### Minimum direct gap of BN (P6_3/mmc) as a function of strain along [0001] under uniaxial stress

For BN (P6_3/mmc), the strain along [0001] under uniaxial stress is varied until the calculated minimum direct gap equals 6.21 eV within 0.01 eV. All runs use GLLB-SC in GPAW 26.7.0. Structural relaxation was carried out in advance with rev-vdW-DF2, not with the method used for the values reported here. Only the following settings can be evaluated: -2.4, -1.6, -0.8 and 0 %.

At 0 %, the initial run gives 6.37 eV.

With the first run at the limit of the range giving too high a value, the remaining settings all lie on one side of it. Of these, -0.8 % is taken next. The result is 6.33 eV.

The last step went in the right direction but not far enough. The next run, at -1.6 %, gives 6.28 eV.

A linear estimate from the last two runs places the target near -2.72 %. The run is therefore made at -2.4 %, the closest available setting, and gives 6.21 eV.

This is within the tolerance of the target, and the search ends.